# Looking through crystals of two elements for a crystal of the right longitudinal speed of sound

Out of 9 crystals of two elements, which one has a longitudinal speed of sound of 4.8 km/s, to within 0.1 km/s? I calculated the candidates one by one with LDA in the unnamed code. Here is the mean nearest-neighbour distance for each candidate, taken from earlier calculations:

| candidate | mean nearest-neighbour distance (Å) |
|---|---|
| MnFe (CsCl type) | 2.374 |
| IrO2 (Pa-3) | 1.975 |
| NbPt3 (Cu3Au type) | 2.777 |
| TcO3 (ReO3 type) | 1.852 |
| GeTe (rock salt) | 2.932 |
| WMo (Cmme) | 2.700 |
| MgO (wurtzite) | 1.951 |
| Mg2Sn (antifluorite) | 2.885 |
| Al3Fe5 (Cmmm) | 2.393 |

In crystals of two elements, the mean nearest-neighbour distance and longitudinal speed of sound have tended to move in opposite directions in earlier results: a larger mean nearest-neighbour distance mostly means a lower longitudinal speed of sound. That guides the search.

1. I started with TcO3, whose longitudinal speed of sound comes out as 9.4 km/s.
2. That is too high, so the next candidate should have a larger mean nearest-neighbour distance: Mg2Sn, with 2.885 Å. It gives 4.8 km/s.

So this is the one, and the search ends after two runs.